### Screening crystals that contain oxygen for a target band gap

We look for a crystal with a band gap of 10.407 eV, within 0.200 eV, among 9 crystals that contain oxygen. Each candidate is calculated separately with QSGW, using VASP 6.6.1. Before these calculations, all structures were relaxed with HSE06. The following table lists the candidates together with their known mean atomic mass.

```
candidate  structure  mean atomic mass (u)
SiO2           I-42d                  20.0
SnO2            Pa-3                  50.2
ZrO2        P4_2/nmc                  41.1
CaZrAl2O6        R32                  28.1
BaHfAl2O6        R32                  46.6
GeO2           I-42d                  34.9
Ba2TiSnO6      Fm-3m                  53.7
GeCO4            I-4                  24.8
CuScO2          R-3m                  35.1
```

Previous work on crystals that contain oxygen indicates that a higher mean atomic mass usually accompanies a smaller band gap. This relation helps decide which candidate to try next.

Starting with BaHfAl2O6, we obtain 5.569 eV. The value is below the target. The next candidate therefore has a lower mean atomic mass: SiO2, at 20.0 u, gives 10.517 eV. The result falls within the tolerance, so this crystal is the one sought, found after two runs.